## Target band gap: a search through crystals of space group P4mm

Among 11 crystals of space group P4mm, one with a band gap of 1.68 eV is sought. The tolerance is 0.10 eV. Calculations use HSE06 in VASP and cover one candidate per run. The calculations used structures relaxed earlier with r2SCAN. For each candidate, the mean atomic mass is already known. It is given below.

| candidate | mean atomic mass (u) |
|---|---|
| BaHg2AsP | 128.9 |
| BaSrTi2O6 | 41.7 |
| ZrTiGe2O6 | 38.0 |
| BaZn2AsP | 74.8 |
| BaCaZrTiO6 | 41.2 |
| TiAlRhRu | 69.7 |
| Rb2Mg2SbP | 62.0 |
| HfSnPb2O6 | 80.8 |
| BaCd2AsP | 93.6 |
| LaAg2BiSe2O2 | 94.2 |
| LaAg2SbSe2O2 | 83.3 |

Guide for the search: earlier results for crystals of space group P4mm. In these, the band gap is mostly smaller where the mean atomic mass is higher. LaAg2BiSe2O2 is calculated first. It gives 1.14 eV. Too low. The next pick is LaAg2SbSe2O2, whose mean atomic mass is lower, at 83.3 u. It gives 0.60 eV. Against expectation, LaAg2SbSe2O2 moved the result away from the target. The mean atomic mass does not explain everything. Since the value is too low, Rb2Mg2SbP follows. Its mean atomic mass of 62.0 u is lower. The calculation gives 1.71 eV. This is the crystal looked for. The search concludes.